The strain normal to the plane of CrCoNi2B4 (Pm) is to be brought to −0.9 %, within 0.2 %, by choice of the biaxial strain in the (001) plane. Runs at several settings are calculated with PBE in VASP. Only the settings -1.5, -0.75, +0.75 and +1.5 % can be used for the runs.

First, −0.75 % is tried. This gives 0.9 %. Because a crystal that is stretched in a plane usually gets thinner across it, a value that is too high indicates on which side the next setting should lie. The setting +0.75 % was taken and yielded −0.9 %. With this, the target of −0.9 % is met within the tolerance, and the search is ended.